I sought the pressure at which the band gap of AlAgTe2 (I-42d) comes to 1.09 eV with a tolerance of 0.02 eV, running LDA calculations in GPAW at several settings. The geometries come from an earlier relaxation with HSE06. Calculations are available only at the following settings: 0, 1.5, 3 and 4.5 GPa.

A first calculation at 0 GPa yields 0.97 eV. I began at one end of the range of settings, and the result there was too low. All remaining candidates lie on the opposite side, so the second run uses 3 GPa. It gives 1.19 eV. The straight line through the previous two results meets the target near 1.6 GPa. I chose 1.5 GPa as the closest setting and obtained 1.08 eV. The result falls within the tolerance, and three runs were enough to reach it.

For reference, I collect every run from this section in the following table, in the order in which they were carried out.

```
pressure (GPa)  band gap (eV)
0                        0.97
3                        1.19
1.5                      1.08
```